### The pressure required for a chosen mean nearest-neighbour distance in Ga3InSb4 (Amm2)

The task is to find the pressure that puts the mean nearest-neighbour distance of Ga3InSb4 (Amm2) at 2.69 Å, with a tolerance of 0.01 Å. We calculate with PBE+D3, using SIESTA 5.4.2. The available settings are 0, 1, 2 and 4 GPa. There are no runs at any other setting.

The first calculation, at 0 GPa, yields 2.71 Å. Current value: too high. The physics says that pressure usually brings the atoms closer together, so the next setting is 1 GPa, and it yields 2.69 Å. That is close enough to 2.69 Å, within the tolerance, so the search ends after two runs.